Screening crystals of space group C2/m that contain oxygen for a chosen minimum direct gap

Which of 12 crystals of space group C2/m that contain oxygen has a minimum direct gap of 1.556 eV, within 0.100 eV? To answer this, the minimum direct gap was calculated one candidate at a time using LDA in CP2K 2026.2.

Each candidate is listed below together with its mean atomic mass, which was known in advance.

```
candidate  mean atomic mass (u)
Ge3SnO8                    38.7
ScGaO3                     32.5
Ga2O3                      37.5
ZrTiO4                     33.8
MgSb2O6                    40.4
In4GeO8                    50.8
La4Y2O9                    58.5
Bi4INO4                   104.1
MgZn2O3                    33.8
Zn2Sn3O8                   47.3
Cd2Sn3O8                   54.5
Sc4GeO8                    29.3
```

Among crystals of space group C2/m that contain oxygen, previous results suggest that when the mean atomic mass is higher, the minimum direct gap is mostly smaller, so this relation was used to select candidates. The search begins with Ga2O3, for which the calculation gives 2.267 eV. The value is above the target, so the search moves to a candidate with a higher mean atomic mass. This is Zn2Sn3O8, whose mean atomic mass is 47.3 u, and it gives 1.466 eV. This value is sufficiently close to the target, so this crystal is the one the search was aiming for.